The candidates are 8 crystals that contain arsenic, and the target is a Debye temperature of 314.90 K, within 4.00 K. Calculations with PET-OMat-S in UPET 0.3.1 treat them one at a time.

Earlier calculations provide the volume per atom of all candidates, as summarized below.

```
candidate    structure  volume per atom (Å³)
HfVAsP            Imm2                 16.72
TaNb2MoAs8          Pm                 18.17
Al4SbAs2P         Pmm2                 24.36
Ga5AsN4            R3m                 13.65
ZnSnAs2           P3m1                 26.42
MgAs2O6           C2/m                 13.11
Al3Ga3SbAs5       P3m1                 24.74
HfNbAs4             Cm                 19.35
```

The choice is guided by earlier results for crystals that contain arsenic: in these, a larger volume per atom mostly comes with a lower Debye temperature. First, ZnSnAs2 is calculated, giving a Debye temperature of 244.72 K. This is too low, so a crystal with a smaller volume per atom is next: HfNbAs4, with 19.35 Å³. It gives 315.35 K. This crystal meets the target of 314.90 K, so the search ends after two runs.